# Setting the mean nearest-neighbour distance of Al2In4As3N3 (P3m1) through the pressure

The mean nearest-neighbour distance of Al2In4As3N3 (P3m1) is to be brought to 2.1951 Å, within 0.0020 Å. The required pressure is found by runs with PBEsol, done in VASP. Runs are possible only at 0, 1.5, 3 and 6 GPa.

First, 0 GPa is tried. It gives 2.2157 Å.

3 GPa is chosen next. The reason is that the current value is too high and pressure usually brings the atoms closer together. The run at 3 GPa gives 2.1964 Å. The result is close enough to 2.1951 Å, and the search is complete.